Calculations with TPSS in VASP were used to locate the pressure at which the Drude plasma energy of Au (fcc) came to 9.09 eV, within 0.01 eV. Only the settings 0, 2, 4 and 8 GPa were available for the calculations.

The search began at 0 GPa, which gave 8.90 eV. With the first result too low at an end of the available range, all remaining candidates lay on a single side. 2 GPa was tried next and gave 8.96 eV. Drawing a straight line through the last two points gave an estimate of about 6.3 GPa. The nearest available setting was 8 GPa, which gave 9.09 eV. The result was accordingly accepted as matching the target of 9.09 eV, and the search was stopped.